This page tracks a search for the pressure that brings the density of YIn3 (Cu3Au type) to 8.03 g/cm³ within 0.04 g/cm³, with each run done in SIESTA at the LDA level. Runs are only possible at the following settings: 0, 2, 4, 6 and 8 GPa.

The search begins at 4 GPa, where the value is 8.23 g/cm³. Our current value is too high. Physics points the way here: pressure raises the density. Following that, we moved to 2 GPa and obtained 8.03 g/cm³. This meets the tolerance, and the search is finished.